### Finding the thickness of a film with (11-20) faces that gives AlH3 (R-3c) a chosen minimum direct gap

We seek the thickness of a film with (11-20) faces at which AlH3 (R-3c) has a minimum direct gap of 2.132 eV, to within 0.050 eV. The answer comes from PBE calculations run in VASP. Runs can be carried out at 4.5, 6.7, 9 and 11.2 Å, and at no other setting.

The search begins at 4.5 Å, which yields 3.096 eV. The opening run, at an outermost setting, returned a value above the target. All remaining candidates lie on one side of it. The search continues with 9 Å, which gives 2.309 eV. The right direction is now known, but more is needed. The next run at 11.2 Å gives 2.116 eV. This lies within the tolerance of the target, and the search ends.